At which pressure does TaNb2CN2 (C2/m) have a lattice parameter b of 3.114 Å? Tolerance 0.001 Å. Runs use MACE-MPA-0 in MACE 0.3.16. We can compute at 0, 4, 8 and 12 GPa and at no other settings.

At 0 GPa the value is 3.135 Å.

So far the value is too high. We know that pressure usually shortens the lattice parameters. That points to 8 GPa, which gives 3.121 Å.

By a straight line through the last two points, the target lies at about 12.0 GPa. The run at 12 GPa, the closest setting available, gives 3.114 Å.

The result is within the tolerance. The search is finished after three runs.